The aim is to find the pressure at which Si2PbC3 (P3m1) reaches a band gap of 0.406 eV, to within 0.004 eV. We use PBE calculations, run in FLEUR. All calculations start from structures relaxed with PBEsol. We can only run the calculation at 0, 1.5, 3 and 6 GPa.

Our first run is at 0 GPa and gives 0.453 eV.

A first run at the outermost setting gave a value that was too high. The only way to go from there is toward the other end, so we tried 3 GPa next and got 0.408 eV.

This is close enough to the target of 0.406 eV, and the search ends after two runs.